To find out which pressure gives CS2 (rutile) a lattice parameter c of 5.572 Å, within 0.010 Å, we carry out a series of r2SCAN+rVV10 calculations in VASP. Calculations are available only at the following settings: 0, 0.5, 1, 1.5 and 2 GPa.

Starting at 0 GPa, the result is 5.773 Å. With the result too high, we can rely on a simple physical fact: pressure usually shortens the lattice parameters. The setting that this suggests next is 1 GPa, and it gives 5.657 Å. Following a straight line through the previous two results leads to about 1.73 GPa, so the next run is at 1.5 GPa. It gives 5.608 Å. A straight line through the last two runs reaches the target at about 1.87 GPa. The nearest available setting is 2 GPa, which gives 5.565 Å. Since this agrees with 5.572 Å within the tolerance, the search is complete after four runs.